For Au2S (Pn-3m), the pressure is sought at which the lattice parameter a equals 5.222 Å to within 0.006 Å. The lattice parameter a is calculated with SevenNet-0+D3(BJ) using SevenNet 0.13.0. Only the settings 0, 1.5, 3 and 6 GPa were available for the calculations.

At 0 GPa, the result was 5.265 Å. It is known that pressure usually shortens the lattice parameters. As the present value is too high, the search moved to 1.5 GPa, which gave 5.226 Å. The result agrees with the target of 5.222 Å within the tolerance, so no further runs are needed. The search took two runs.